A crystal of required minimum direct gap, sought among crystals that contain gallium

Which of 13 crystals that contain gallium has a minimum direct gap of 1.09 eV, within 0.04 eV? The minimum direct gap is calculated for one candidate at a time with PBE+D3(BJ) in Quantum ESPRESSO 7.5. Earlier calculations give the mean nearest-neighbour distance of every candidate, as set out in the following table.

```
candidate	mean nearest-neighbour distance (Å)
GaIn5Se5S (P3m1)	2.613
Ga2AsP (P-4m2)	2.392
Ga2TeSe (P-3m1)	2.511
AlGa5N6 (P-6m2)	1.851
Ga2SeS (P6_3mc)	2.408
GaN (P6_3mc)	1.947
GaAs (wurtzite)	2.459
GaInTeSe (R3m)	2.645
GaBP2 (R3m)	2.067
AlGaSbAs (P3m1)	2.514
GaCuSe2 (I-42d)	2.404
AlGa3B4P4N4 (P-6m2)	1.835
Ga4Se3S (Pm)	2.423
```

Among crystals that contain gallium, a larger mean nearest-neighbour distance has mostly gone with a smaller minimum direct gap in earlier results, and the choice is guided by this. The first candidate is Ga2TeSe, with a minimum direct gap of 0.39 eV. With the result below the target, GaBP2 follows, having a mean nearest-neighbour distance of 2.067 Å, which is smaller. Its result is 1.22 eV. The value lies above the target, so Ga2AsP, whose mean nearest-neighbour distance of 2.392 Å is larger, is calculated next, giving 1.07 eV. With the target of 1.09 eV met within the tolerance, the search ends here, after three runs, with this crystal.